## Searching among crystals of space group P3m1 for a given Fermi velocity

We are given 12 crystals of space group P3m1 and wish to find one whose Fermi velocity lies within 0.2 ×10⁵ m/s of 7.9 ×10⁵ m/s. The Fermi velocity is computed for a single candidate at a time, with PBEsol in GPAW.

The table below gives the mean nearest-neighbour distance of each candidate, taken from earlier calculations.

```
candidate  mean nearest-neighbour distance (Å)
RhRu                                      2.63
InCuAu2                                   2.72
NbVCN                                     2.13
InNiAg2                                   2.67
CuAuSnBi                                  2.69
TaNbGe                                    2.62
MoSiC2                                    1.93
AlCuIr                                    2.54
InAgSO                                    2.29
HfWN2                                     1.99
AlCuPt                                    2.55
TiAl2Rh                                   2.63
```

Among crystals of space group P3m1, a larger mean nearest-neighbour distance has mostly gone with a higher Fermi velocity in earlier results, and this guides which candidate to try.

Starting with InNiAg2, the calculation gives 5.4 ×10⁵ m/s. To bring the value up, we move to InCuAu2, whose mean nearest-neighbour distance of 2.72 Å is larger. Its result is 8.7 ×10⁵ m/s. The straight line through the last pair of results reaches the target at a mean nearest-neighbour distance of about 2.71 Å. We therefore take CuAuSnBi, whose mean nearest-neighbour distance is 2.69 Å, and find 7.9 ×10⁵ m/s. This crystal is therefore the one we wanted, found after three runs.